Using PBEsol in the unnamed plane-wave code, we search for the isotropic strain that gives TlBiS2 (R-3m) a shortest interatomic distance of 2.780 Å, within a tolerance of 0.003 Å. Keep in mind that the runs are limited to -3, -1.2, -0.6 and 0 %.

Our first calculation is at 0 %, and it gives 2.830 Å. So far the result is too high. We know that stretching the lattice lengthens the bonds. That points us to −1.2 %, and this run gives 2.810 Å. The last two runs, joined by a straight line, point to roughly −3.00 %. We take −3 %, the nearest option, which gives 2.780 Å. That meets the target, so we stop after three runs.